For HSeC2 (C2/c), we are looking for the pressure that gives a mean nearest-neighbour distance of 1.368 Å within 0.001 Å. Each run is an rVV10 calculation in Quantum ESPRESSO 7.5. Runs are only possible at 0, 2, 6 and 8 GPa.

First up is the run at 0 GPa, which gives 1.376 Å. Our current value is too high, and pressure usually brings the atoms closer together. That tells us which side to search, so the next setting was 2 GPa, giving 1.373 Å. Drawing a straight line through the last two results puts the target near 5.3 GPa. We ran the closest available setting, 6 GPa, and got 1.368 Å. With that inside the tolerance, we can stop. The search used three runs altogether.